This section finds, by PBEsol calculations in VASP 6.6.1, the strain along [100] under uniaxial stress at which the density of MgVO2 (C2/m) comes within 0.004 g/cm³ of 4.766 g/cm³. Calculations are available only at -1, 0, +1 and +2 %.

An initial calculation at 0 % gives 4.792 g/cm³. It is known that stretching a crystal usually lowers its density. As the value so far is too high, the search continued with +2 %. The result was 4.736 g/cm³. By a linear estimate from the two latest runs, the target lies at about +0.9 %. The run is made at +1 %, the nearest possible setting, and gives 4.764 g/cm³. This satisfies the tolerance for the target value 4.766 g/cm³, and the search ends after three runs.